For WMoS4 (P-6m2), I searched for the pressure that sets its lattice parameter c to 11.488 Å, within 0.020 Å, using PET-OMAD-S+D3(BJ) in UPET. The settings available to me were limited to 0, 1.5, 3 and 6 GPa.

At 6 GPa, the result is 11.297 Å.

So far the value was too low. It is well established that pressure usually shortens the lattice parameters, so the next setting to try was 1.5 GPa, and it gave 11.593 Å.

Fitting a straight line to the last two runs points to about 3.1 GPa. The nearest setting, 3 GPa, gives 11.476 Å.

This is within the tolerance, so the search is over.